At which pressure does the lattice parameter c of TaNb3O8 (C2/m) come to 4.79 Å, within 0.01 Å? This is determined by calculations with PBEsol in CP2K. Runs can only be made at the following settings: 0, 5, 10 and 15 GPa.

At 0 GPa, the first calculation yields 4.93 Å. The result so far is too high, and pressure usually shortens the lattice parameters. On that basis the search continues with 5 GPa, which returns 4.90 Å. The last step went the right way but not far enough. The next run, at 10 GPa, gives 4.79 Å. This agrees with the target within tolerance, which ends the search.